Calculations with WC in GPAW are used to find the biaxial strain in the (001) plane that brings the band gap of ZrHfO4 (P-4m2) to 4.0 eV, within 0.1 eV. Structural relaxation preceded these calculations and used PBE. Calculations are available only at the following settings: 0, +1.2, +2.4 and +3.6 %.

The search begins at 0 %, with a result of 4.2 eV.

Because the first setting lay at the limit of the range and the value came out too high, only one side is left to search. The run at +1.2 % gives 4.0 eV.

With this value inside the tolerance, the search is complete after two runs.